### HfCl4 (P2/c): volume per atom as controlled by strain along [001] under uniaxial stress

Target: a volume per atom of 26.991 Å³ ± 0.020 Å³ for HfCl4 (P2/c). The setting varied is strain along [001] under uniaxial stress, and each run is a PET-MAD-S 1.6+D3(BJ) calculation in UPET 0.3.1. The available settings are limited to -3, -2, -1 and 0 %.

At 0 %, the starting point, the result is 27.219 Å³.

The value so far is too high. Since stretching a crystal usually gives it more volume, the next run used −2 %, which gave 26.978 Å³. This is within the tolerance of the target, so the search ends here.